Sequential rev-vdW-DF2 calculations in CP2K are used to identify, among 11 films that contain nitrogen, a crystal with an ionisation energy of 4.35 eV within 0.05 eV.

The band gap of the candidates, known from previous calculations, is listed below.

| candidate | crystal structure | film | band gap (eV) |
|---|---|---|---|
| ScN(001) | rock salt | 6.8 Å | 0.160 |
| InBSbN(11-20) | P3m1 | 7.2 Å | 0.180 |
| YSc2In2N5(110) | C2/m | 9.4 Å | 0.546 |
| Al5B5As2N8(11-20) | – | 7 Å, As at the surface | 1.384 |
| YSc3Ga2In3N9(010) | – | 7 Å, Ga at the surface | 0.282 |
| Al5B5Sb2N8(11-20) | – | 7 Å, Sb at the surface | 1.042 |
| YSc3Al2In3N9(010) | – | 7 Å, Al at the surface | 0.702 |
| Lu2YSc3In3N9(010) | – | 7 Å, Lu at the surface | 1.047 |
| YIn2N3(010) | Immm | 9.6 Å | 0.259 |
| AlGaAsN(11-20) | P3m1 | 3.6 Å | 2.149 |
| YScInN3(010) | – | 7 Å, Y at the surface | 1.168 |

Among films that contain nitrogen, previous calculations indicate that those with a larger band gap mostly have a higher ionisation energy, which is used to select the next candidate. For Al5B5As2N8(11-20), the first candidate, the calculated ionisation energy is 5.34 eV. This is above the target, so the next candidate has a smaller band gap: YIn2N3(010), with a band gap of 0.259 eV. It gives 4.33 eV. This crystal meets the criterion. The search ends after two runs.